**Finding the pressure that gives MoB (I4_1/amd) a target lattice parameter a**

At which pressure does the lattice parameter a of MoB (I4_1/amd) reach 3.123 Å, within 0.001 Å? Calculations with PET-MAD-S 1.6 in UPET answer this. Calculations are available only at the following settings: 0, 2, 4 and 6 GPa.

We start at 6 GPa and obtain 3.099 Å. So far the result is too low. It is known that pressure usually shortens the lattice parameters. The search therefore continues with 2 GPa and obtains 3.114 Å. The last two runs, joined by a straight line, point to about -0.4 GPa. The run at 0 GPa, the nearest setting, gives 3.122 Å. This meets the target: at 0 GPa the value is 3.122 Å, after three runs.

Each run mentioned so far appears in the table below, listed in the order of calculation.

| pressure (GPa) | a (Å) |
|---|---|
| 6 | 3.099 |
| 2 | 3.114 |
| 0 | 3.122 |